Selecting a candidate by formation energy from crystals that contain aluminium

Using UPET with PET-OMat-S, 11 crystals that contain aluminium are screened one at a time for a formation energy of −0.216 eV/atom, within 0.030 eV/atom. The table below lists the mean nearest-neighbour distance of each candidate, taken from earlier calculations.

```
candidate      structure  mean nearest-neighbour distance (Å)
Al2GaInSb4         I-42m                                 2.72
TaAlGa2            I-4m2                                 2.71
AlGaIn2As2P2          P1                                 2.46
Al5NiRh2            Pmm2                                 2.52
ScAlInBP4             Cm                                 2.23
Al2Cu              P-3m1                                 2.57
Al6NiAg            P-6m2                                 2.52
AlMo3         Cu3Au type                                 2.80
Zr2HfAlN            Cmcm                                 2.38
Al3CuPd3Pt          P4mm                                 2.62
Al4Ni2IrRu          Pmm2                                 2.52
```

As earlier results for crystals that contain aluminium show, a larger mean nearest-neighbour distance usually means a higher formation energy. Candidates are chosen with this in mind.

The first candidate is Al5NiRh2, and its formation energy comes out as −0.592 eV/atom. Since the result falls short, TaAlGa2 is chosen for its larger mean nearest-neighbour distance of 2.71 Å. Result: −0.237 eV/atom. That matches the target of −0.216 eV/atom, and the search ends after two runs.